### Targeting a given net spin moment per atom within films that contain cobalt

Target: a net spin moment per atom of 0.417 μB within 0.070 μB, among 11 films that contain cobalt. Each candidate was calculated individually with PBEsol using VASP.

Values of the density of states near the Fermi level from earlier calculations are collected below for all candidates.

| candidate | crystal structure | film | DOS within 0.2 eV of the Fermi level (states/eV per atom) |
|---|---|---|---|
| FeCo(010) | Cmme | 7.9 Å | 1.142 |
| Co3Rh(311) | Cu3Au type | 4.3 Å | 1.279 |
| CoPt(11-20) | R-3m | 5.3 Å | 1.288 |
| AlCo2Ir(010) | Immm | 4.1 Å | 1.088 |
| FeCoPd(110) | I4mm | 3.9 Å | 1.179 |
| Al2CoIr(110) | P4/mmm | 8.3 Å | 0.601 |
| Co6Ru(001) | C2/m | 16.4 Å | 1.488 |
| Co2Ag(110) | I4/mmm | 5.7 Å | 0.847 |
| CoGe(110) | CsCl type | 6.1 Å | 0.753 |
| CoCu5(001) | P2/m | 6.2 Å | 0.830 |
| FeCo2Pd2(001) | C2/m | 10.4 Å | 0.964 |

Within films that contain cobalt, earlier results link a higher density of states near the Fermi level to a larger net spin moment per atom in most cases. The candidates were chosen on this basis.

For Co2Ag(110), the first candidate, the calculated net spin moment per atom is 1.189 μB.

The value lies above the target. Al2CoIr(110), whose density of states near the Fermi level is lower at 0.601 states/eV per atom, was calculated next and gives 0.000 μB.

From a straight line through the previous two results, the target corresponds to a density of states near the Fermi level of about 0.687 states/eV per atom. CoGe(110), at 0.753 states/eV per atom, is nearest among those left. Its result is 0.036 μB.

The result is too low. The next candidate, CoCu5(001), has a higher density of states near the Fermi level (0.830 states/eV per atom) and gives 0.229 μB.

The search was stopped after four runs. According to the results so far and the rule used to select candidates, the sought crystal should have a density of states near the Fermi level in the range 0.830 states/eV per atom to 0.847 states/eV per atom. No untried candidate lies in this range, and the closest value obtained was 0.229 μB, for CoCu5(001).